I went looking among 13 crystals of space group I4/mmm that contain copper for one with a mean nearest-neighbour distance of 2.517 Å (tolerance 0.020 Å), running VASP with r2SCAN on one candidate after another. The mean atomic mass is already known for every candidate, and I list it below.

| candidate | mean atomic mass (u) |
|---|---|
| Mg3Cu2Cl2O4 | 30.45 |
| Cu | 63.55 |
| Al3Cu4 | 47.88 |
| Ta2Cu3 | 110.51 |
| InCu2 | 80.64 |
| Lu2CuO4 | 68.21 |
| Cu3Pb | 99.46 |
| Al7CuRu8 | 66.31 |
| LiCu2Sb2 | 75.51 |
| Cu2Pb | 111.43 |
| Mg2CuCl2O2 | 30.72 |
| Cu8Pt | 78.16 |
| Cu5Br4F | 65.63 |

Among crystals of space group I4/mmm that contain copper, a higher mean atomic mass has mostly gone with a larger mean nearest-neighbour distance in earlier results. I let that steer which candidate to try. I started with Ta2Cu3, whose mean nearest-neighbour distance came out at 2.644 Å. Too high. Next I took Cu3Pb, whose mean atomic mass is lower (99.46 u), and got 2.758 Å. Cu3Pb moved the result away from the target despite its mean atomic mass, which shows that mean atomic mass isn't the whole story. The search went on from there. Since the value exceeds the target, the next candidate should have a lower mean atomic mass. This is Lu2CuO4, at 68.21 u, which yields 2.078 Å. A straight line through the last two results puts the target at a mean atomic mass of about 88.38 u. Of the crystals left, InCu2 comes nearest (80.64 u), and it gave 2.605 Å. Joining the last two results with a straight line, I expected the target at a mean atomic mass of roughly 78.56 u. So I took Cu8Pt (78.16 u) and got 2.515 Å. Cu8Pt comes out at 2.515 Å, so the search ended there, after five runs in all.